This memo tracks a search: for Na2PdC2 (P-3m1), what pressure brings the band gap to 0.669 eV within 0.020 eV? Each run uses rSCAN in GPAW. Keep in mind that the calculations can only be done at 0, 2.5, 5 and 10 GPa.

We start at 0 GPa and get 0.995 eV. Too high at the very first setting, which was already at the edge of the range. So the search can only continue on one side, and 2.5 GPa is the next stop. It returns 0.955 eV.

Right direction, not enough distance. The next run is further on, at 10 GPa, and gives 0.665 eV. That is inside the tolerance, so the search stops here after three runs.